For 10 crystals that contain bismuth I look for a formation energy of -1.04 eV/atom, allowing 0.10 eV/atom. The formation energy is calculated in SevenNet with SevenNet-l3i5, one candidate after another. The following table collects the volumes per atom of the candidates, taken from earlier calculations.

| candidate | structure | volume per atom (Å³) |
|---|---|---|
| K2Pb3Bi | R-3m | 36.9 |
| LaAl2BiO6 | I-42m | 11.1 |
| TlBi | zinc blende | 44.3 |
| KZr2BiO6 | P4/mmm | 14.6 |
| Pt4Bi7Sb | R3 | 26.2 |
| AlInBiP | P3m1 | 30.2 |
| KBiO3 | R-3c | 15.5 |
| LaAl2BiO6 | P4/nbm | 11.1 |
| InPb2BiO6 | Fm-3m | 15.3 |
| BaVBi2 | I4/mmm | 33.2 |

I choose candidates with the help of earlier results for crystals that contain bismuth: in these, the volume per atom and the formation energy mostly rise together, so a larger volume per atom points to a higher formation energy.

1. For KZr2BiO6, the first candidate, the result is -2.46 eV/atom.
2. The value falls short of the target. Next comes AlInBiP, with a larger volume per atom of 30.2 Å³, and it gives -0.10 eV/atom.
3. On a straight line through the last two results the target lies at a volume per atom of about 24.0 Å³, so I go to Pt4Bi7Sb, which comes nearest among the rest at 26.2 Å³. It yields -0.27 eV/atom.
4. The value exceeds the target. Next comes KBiO3, with a smaller volume per atom of 15.5 Å³, and it gives -1.09 eV/atom.

The search is complete after four runs, since this is the crystal sought.